The aim of this part of the work was to locate the pressure for which the band gap of Ba2PbO4 (I4/mmm) equals 1.51 eV within a tolerance of 0.02 eV. The calculations were carried out with LDA (VWN) in FLEUR MaX-R8.1. Structural relaxation had been carried out separately with PBE before the properties were computed. Since runs are possible only at 0, 5, 10, 15 and 20 GPa, the answer is restricted to these values.

At 0 GPa, the initial run gives 1.17 eV. The opening run used an extreme setting and fell short of the target. This left settings on only one side to test, so 10 GPa was tried next and yielded 1.47 eV. The last step moved the value in the right direction but not far enough, so we continued to 15 GPa, which gives 1.58 eV. The search ended without a suitable setting. The results for the neighbouring settings 10 GPa and 15 GPa bracket the target of 1.51 eV, but neither lies within the tolerance. The closer of the two is 10 GPa, at 1.47 eV, and linear interpolation between them places the target at about 11.8 GPa.